Goal: a maximum zone-centre phonon frequency without LO shift of 138 cm⁻¹, with a tolerance of 10 cm⁻¹. Candidates: 12 crystals that contain chlorine. Method: rev-vdW-DF2 in CP2K 2026.2, one crystal per run.

Below, the volume per atom of each candidate, taken from earlier calculations.

| candidate | volume per atom (Å³) |
|---|---|
| K2PdCl4 (P4/mmm) | 28.68 |
| K2CuAsCl6 (Fm-3m) | 24.80 |
| Cs2GeSnBr2Cl4 (I4/mmm) | 34.13 |
| CsRbTlSbCl6 (F-43m) | 36.10 |
| K2Ca2BrCl5 (Cmmm) | 31.54 |
| Rb2Ca2BrCl5 (Cmmm) | 31.70 |
| Cs3RbCl4 (Im-3m) | 33.75 |
| Rb2Sr2I3Cl3 (Pmmm) | 43.79 |
| CsGeCl3 (cubic perovskite) | 29.68 |
| HfCl4 (P2/c) | 26.60 |
| Rb2Ge2I3Cl3 (Pmmm) | 35.89 |
| ScNbN2Cl2 (P-6m2) | 16.89 |

In earlier results on crystals that contain chlorine, volumes per atom and maximum zone-centre phonon frequencies without LO shift mostly move in opposite directions: a larger volume per atom, a lower maximum zone-centre phonon frequency without LO shift. That guides the choice. First up: K2CuAsCl6. Result: 283 cm⁻¹. The last result is above the target, so the search moves to a larger volume per atom. K2Ca2BrCl5, with 31.54 Å³, gives 287 cm⁻¹. Against the tendency, K2Ca2BrCl5 landed further from the target. Clearly volume per atom alone does not decide. To bring the value down, the next candidate has a larger volume per atom: Rb2Ge2I3Cl3 (35.89 Å³). It returns 146 cm⁻¹. This is the crystal that was looked for.